The question here is which of 11 crystals that contain tantalum has a shear modulus of 73.94 GPa, to within 3.00 GPa. We calculate the shear modulus for one candidate at a time with PET-OMat-S in UPET 0.3.1.

From previous calculations, the formation energy of each candidate is as follows.

| candidate | structure | formation energy (eV/atom) |
|---|---|---|
| TaVRh2 | P4/mmm | −0.413 |
| ScTaIn2 | Cmmm | −0.091 |
| Ta2PtWSiGe3 | Pm | −0.017 |
| TaP | rock salt | −0.407 |
| TaCrC2 | P-6 | 0.122 |
| Ti2Ta2CN | Cmmm | −0.839 |
| Ta6AlPt | P-4m2 | −0.300 |
| Ti2Ta2VN5 | I4mm | −1.318 |
| TiTaCo12W2 | Amm2 | −0.168 |
| Ta8NiPt3 | P422 | −0.383 |
| TaWMo2CN3 | P3m1 | −0.487 |

Previous results for crystals that contain tantalum point to a trend: a higher formation energy mostly comes with a lower shear modulus. The search follows this trend.

The search begins with TaVRh2, giving 88.94 GPa.

The result is too high. Choosing a higher formation energy, we take Ta8NiPt3, whose formation energy is −0.383 eV/atom, and get 91.91 GPa.

Against the rule of thumb, Ta8NiPt3 ends up further from the target. The formation energy is therefore only part of the picture, and the search continues. Since the value is too high, a crystal with a higher formation energy comes next. That is Ta6AlPt, at −0.300 eV/atom, and it yields 72.18 GPa.

That matches the target of 73.94 GPa, and the search stops after three runs.